**Screening crystals of space group I-43m by maximum atomic spin moment**

Which of 14 crystals of space group I-43m has a maximum atomic spin moment of 3.9 μB, to within 0.2 μB? We calculate the maximum atomic spin moment one candidate at a time with PBE+U in VASP 6.6.1. Here are the volumes per atom of the candidates, from calculations done before.

| candidate | volume per atom (Å³) |
|---|---|
| Co3Sb4O6F6 | 15.0 |
| K10EuSn12 | 39.3 |
| Zn3Cr4O6F6 | 14.6 |
| Co4B6O13 | 9.3 |
| Fe3Sb4O6F6 | 15.7 |
| Mn3P4O6F6 | 15.2 |
| Cr6Cd4O13 | 16.4 |
| Sr4TiCr6O16 | 18.9 |
| Mn3Pd4O6F6 | 15.4 |
| Eu4LuHg24 | 27.0 |
| Ba4V7O16 | 20.2 |
| Eu3Al4Ni4 | 19.4 |
| Eu4LuMg24 | 26.1 |
| Mn3As4O6F6 | 15.7 |

For crystals of space group I-43m, earlier results suggest that the volume per atom and the maximum atomic spin moment tend to rise together. That helps in choosing which candidate to try.

1. The first candidate is Mn3As4O6F6, and its maximum atomic spin moment comes out as 4.7 μB.
2. The result is above the target. Next is Zn3Cr4O6F6, with a smaller volume per atom of 14.6 Å³, which gives 3.1 μB.
3. That falls short. A crystal with a larger volume per atom is next, namely Mn3Pd4O6F6 at 15.4 Å³, giving 4.0 μB.

This crystal meets the target of 3.9 μB, so the search stops after three runs.